**Finding the biaxial strain in the (0001) plane that gives YScO3 (P6_3/mmc) its target volume per atom**

We look for the biaxial strain in the (0001) plane that gives YScO3 (P6_3/mmc) a volume per atom of 13.925 Å³, to within 0.030 Å³, using PET-OMat-S+D3(BJ) in UPET 0.3.1. The only settings we can calculate are -1.5, 0, +1.5 and +3 %.

The run at 0 % gives 13.504 Å³. The current value is too low. Because stretching a crystal usually gives it more volume, the search continues with +1.5 % and gets 13.711 Å³. We fit a straight line to the last two runs, which hits the target near +3.1 %. The run at +3 %, closest to that, gives 13.910 Å³. This meets the target of 13.925 Å³, so no further runs are needed.